The task is to find the thickness of a film with (110) faces that gives Ba3ZnN2O (P4/mmm) a minimum direct gap of 0.685 eV, to within 0.020 eV. The runs use r2SCAN+SOC in the unnamed code. Calculations are available only at the following settings: 5.7, 8.6, 11.5 and 14.4 Å.

The first run, at 14.4 Å, gives 0.620 eV.

Starting at an extreme setting gave a value below the target. The remaining candidates therefore all lie on one side, and 11.5 Å is tried next. The result is 0.693 eV.

The search is complete, since the result now meets the target of 0.685 eV within the tolerance. It used two runs.